At what pressure does the mean nearest-neighbour distance of AlP (wurtzite) come to 2.33 Å, within a tolerance of 0.01 Å? Calculations with PET-OMAD-S in UPET are used to find out. For this question the available runs cover 0, 2, 4 and 8 GPa only.

The opening run is made at 0 GPa and comes out at 2.37 Å.
The value so far is too high, and since pressure usually brings the atoms closer together, the next setting to try is 4 GPa, which gives 2.33 Å.
The search ends here, since 2.33 Å at 4 GPa is within the tolerance. It took two runs.